### Screening films with (001) faces that contain fluorine for a wanted surface energy

The question is which of 12 films with (001) faces that contain fluorine has a surface energy of 0.30 J/m², within 0.03 J/m². The surface energy is calculated for one candidate at a time with PBEsol in Quantum ESPRESSO. From earlier calculations, the mean nearest-neighbour distance of each candidate is already known:

| candidate | crystal structure | film | mean nearest-neighbour distance (Å) |
|---|---|---|---|
| K2MnF4(001) | I4/mmm | 19.7 Å | 2.243 |
| PbF2(001) | P4_12_12 | 8.0 Å | 2.247 |
| NaF(001) | rock salt | 9.3 Å | 2.316 |
| VF2(001) | rutile | 4.9 Å | 1.987 |
| Li4NF(001) | I4_1/a | 4.9 Å | 1.884 |
| NaZnF3(001) | Pnma | 10.8 Å | 2.052 |
| CrF2(001) | P2_1/c | 7.1 Å | 1.965 |
| CaF2(001) | Pnma | 13.9 Å | 2.264 |
| MnF2(001) | rutile | 6.6 Å | 1.989 |
| PdF2(001) | rutile | 8.7 Å | 2.021 |
| NaMgF3(001) | Pnma | 10.7 Å | 2.025 |
| CsReN2F2(001) | C2/c | 9.2 Å | 1.989 |

Earlier results show that, for films with (001) faces that contain fluorine, those with a larger mean nearest-neighbour distance mostly have a lower surface energy. The choice of candidates follows this.

1. I started with VF2(001), whose surface energy comes out as 1.11 J/m².
2. Since the result is too high, I moved to a crystal with a larger mean nearest-neighbour distance, namely NaF(001) (2.316 Å), which gives 0.29 J/m².

That is within tolerance, so this crystal is the answer to the search.